Finding the pressure that gives ZrTiN2 (P4/mmm) a chosen lattice parameter c

Sought: the pressure at which ZrTiN2 (P4/mmm) has a lattice parameter c of 4.404 Å, within 0.002 Å. Calculations with PBE in Quantum ESPRESSO. Runs are possible only at 0, 1.5, 3 and 6 GPa.

The first run, at 0 GPa, gives 4.436 Å. 1.5 GPa comes next, because the value is too high and pressure usually shortens the lattice parameters. It yields 4.427 Å. A straight line through the last two results points to about 5.3 GPa. The nearest setting, 6 GPa, gives 4.403 Å. That matches 4.404 Å within tolerance, and the search stops here, after three runs.